### Density of TaNb2VO10 (Pm) as a function of pressure

This section determines the pressure for which the density of TaNb2VO10 (Pm) is 5.187 g/cm³ within 0.020 g/cm³. All runs use PBE in VASP. Runs are available at 0, 1.5, 3, 4.5 and 6 GPa and at no intermediate or further settings.

A first run at 0 GPa results in 5.051 g/cm³. So far the result is too low. From physics, pressure raises the density. Accordingly, 1.5 GPa was run next, and it gave 5.107 g/cm³.

A linear estimate from the last two results gives about 3.6 GPa. The closest setting that can be used is 3 GPa, and it gives 5.176 g/cm³. This is sufficiently close to the target of 5.187 g/cm³, so the search ends after three runs.